**Search among crystals that contain manganese for a given transverse speed of sound**

Among 12 crystals that contain manganese, a crystal with a transverse speed of sound of 1.906 km/s, within 0.090 km/s, was sought. Candidates were calculated one after another with PBE in VASP. Earlier calculations had already given the mean nearest-neighbour distance of every candidate. These values were as follows.

\begin{tabular}{lrr}
\hline
candidate & structure & mean nearest-neighbour distance (Å) \\
\hline
Li2MnCoP2 & P-4m2 & 2.353 \\
MgMnSe2 & P-4m2 & 2.544 \\
LiMnAsO4 & I-4 & 1.819 \\
MnFe & CsCl type & 2.434 \\
MnGeO4 & Cmmm & 1.892 \\
MnCo & CsCl type & 2.471 \\
MnPtSb & half-Heusler & 2.697 \\
MnSiO4 & Cmmm & 1.818 \\
MnCo2Si & Heusler & 2.436 \\
MnAl & P4/mmm & 2.615 \\
Mn4P & Pm-3m & 2.336 \\
MnCdTe2 & P4/mmm & 2.986 \\
\hline
\end{tabular}

For crystals that contain manganese, earlier results showed that the transverse speed of sound was mostly lower where the mean nearest-neighbour distance was larger. The search made use of this.

1. MnCo was calculated first and gave 3.563 km/s.
2. A result that high called for a larger mean nearest-neighbour distance. The next candidate, MnCdTe2, with a mean nearest-neighbour distance of 2.986 Å, gave 1.886 km/s.

The result matched the target of 1.906 km/s within the tolerance, so this crystal was the one sought.